Finding the strain along [010] under uniaxial stress at which W2Mo2SeS7 (Pm) reaches a target minimum direct gap

The question is at which strain along [010] under uniaxial stress the minimum direct gap of W2Mo2SeS7 (Pm) reaches 1.767 eV, within 0.005 eV. This can be answered with calculations using HSE06@PBE in GPAW. Before these calculations, the structures had been relaxed with a different method, PBE+D3(BJ). Of all the settings one might want, only -3, -2, -1 and 0 % can actually be computed.

The first run, at 0 %, gives 1.827 eV. At an end of the range, the first value was too high. There is nothing further out to try, so the search steps inward to -1 %, where the value is 1.798 eV. A linear estimate based on the last two runs suggests -2.1 %. The closest setting is -2 %, and the calculation there gives 1.766 eV. That falls within the tolerance around the target, which ends the search.